## Locating a given Fermi velocity among crystals with the fcc structure

To identify which of 12 crystals with the fcc structure had a Fermi velocity of 8.8 ×10⁵ m/s within 0.4 ×10⁵ m/s, the candidates were calculated individually with r2SCAN+rVV10 in VASP 6.6.1. Previously calculated values of the mean nearest-neighbour distance for the candidates were as follows.

| candidate | mean nearest-neighbour distance (Å) |
|---|---|
| Co | 2.474 |
| K | 4.730 |
| Bi | 3.522 |
| Cr | 2.531 |
| Ru | 2.672 |
| Au | 2.906 |
| Cu | 2.523 |
| Mo | 2.818 |
| Sb | 3.360 |
| Pd | 2.756 |
| Li | 3.094 |
| Ti | 2.899 |

The choice of candidates was guided by earlier results for crystals with the fcc structure, in which the Fermi velocity was mostly higher where the mean nearest-neighbour distance was larger.

For Cr, the first candidate, the calculated Fermi velocity was 3.4 ×10⁵ m/s. As the value fell short of the target, the next candidate was Bi, whose mean nearest-neighbour distance was larger at 3.522 Å. The result was 13.1 ×10⁵ m/s. A linear estimate based on the last two results gave a mean nearest-neighbour distance of about 3.083 Å. The candidate Li, with 3.094 Å, was closest and resulted in 8.8 ×10⁵ m/s. The value agreed with the target of 8.8 ×10⁵ m/s, so this crystal was taken as the one sought.